At which pressure does the lattice parameter a of Au4NF (P-43m) reach 4.7675 Å, within 0.0080 Å? Calculations with PBE+D3 in VASP 6.6.1 should answer this. The available settings are 0, 2.5, 5 and 10 GPa, and no others.

A first run at 0 GPa comes out at 4.8565 Å.

We are too high at the moment. Since pressure usually shortens the lattice parameters, 5 GPa is the sensible next step. It comes out at 4.7696 Å. This meets the target, and we stop.